The question in this part is which of 8 sheets that contain molybdenum has an energy above the bulk of 0.454 J/m², within 0.003 J/m², where the energy above the bulk is calculated for one candidate at a time with CHGNet 0.3.0+D3(BJ) in the chgnet package. Earlier calculations provide the mean nearest-neighbour distance of all the candidates, and these values are collected in the following table.

```
candidate	form	mean nearest-neighbour distance (Å)
MoTeSe	2 layers	2.61
Ta2Mo2O11	single layer	1.83
WMo2S6	2 layers	2.41
MoSeS	4 layers	2.45
MoSe2	4 layers	2.53
WMoSe4	4 layers	2.53
MoS2	single layer	2.41
WMoS4	single layer	2.41
```

Since earlier results for sheets that contain molybdenum show that a larger mean nearest-neighbour distance generally comes with a higher energy above the bulk, this was used as a guide in the search. The first candidate is MoSeS, whose energy above the bulk comes out as 0.538 J/m². The value is above the target, so the search moves to a candidate with a smaller mean nearest-neighbour distance. This is MoS2, whose mean nearest-neighbour distance is 2.41 Å, and it gives 0.455 J/m². This is close enough to the target of 0.454 J/m², so this crystal is the one that was sought, found after two runs.